**Screening crystals that contain germanium for a set value of band gap**

This report tracks a search among 8 crystals that contain germanium for a band gap of 0.75 eV within 0.03 eV, using r2SCAN+rVV10 in VASP, one candidate per run. All calculations use structures relaxed with PBE.

Each candidate's mean atomic mass is known beforehand:

```json
[
  {"candidate": "SiGe (P-6m2)", "mean atomic mass (u)": 50},
  {"candidate": "SiGe7 (P-43m)", "mean atomic mass (u)": 67},
  {"candidate": "SiGeN2O (Cc)", "mean atomic mass (u)": 29},
  {"candidate": "VGe2B (R3m)", "mean atomic mass (u)": 52},
  {"candidate": "Si13Ge3 (Pm)", "mean atomic mass (u)": 36},
  {"candidate": "SiGe4Sn3 (P3m1)", "mean atomic mass (u)": 84},
  {"candidate": "Ni2Pd2SiGe3 (Pm)", "mean atomic mass (u)": 72},
  {"candidate": "SiGe (R-3m)", "mean atomic mass (u)": 50}
]
```

In earlier results for crystals that contain germanium, the band gap is mostly smaller where the mean atomic mass is higher. This is used to pick candidates. The first calculation, for SiGe (R-3m), gives 0.62 eV. The result is below the target, so the next candidate has a lower mean atomic mass. Si13Ge3, at 36 u, gives 0.74 eV. This crystal fits the target within tolerance, so the search stops here.